Screening crystals of space group P31m for a target band gap

This search covers 12 crystals of space group P31m and targets a band gap of 1.946 eV within 0.090 eV. The band gap is calculated for each candidate in turn, with PBEsol in SIESTA. Earlier calculations provide the following volumes per atom for the candidates.

| candidate | volume per atom (Å³) |
|---|---|
| Mn3Co3SO5 | 10.36 |
| Si5SnC6 | 11.27 |
| ZrSi5C6 | 11.27 |
| Na2SeO | 19.19 |
| ScAl2B3N6 | 8.83 |
| Si5PbC6 | 11.51 |
| Al6P5N | 18.53 |
| Mg3Si2GeSb6 | 31.41 |
| Mg3Si2GeAs6 | 24.90 |
| Mg3Si2GeN6 | 11.40 |
| Al2GaAg3S6 | 18.33 |
| Mg3Si2GeP6 | 22.03 |

For crystals of space group P31m, earlier results suggest that the band gap is mostly smaller where the volume per atom is larger, and the search follows this trend.

Starting with Al2GaAg3S6, we obtain a band gap of 1.331 eV. The result is below the target. Next is Si5PbC6, with a smaller volume per atom of 11.51 Å³, giving 2.005 eV. This crystal is the one we were looking for, and the search ends here after two runs.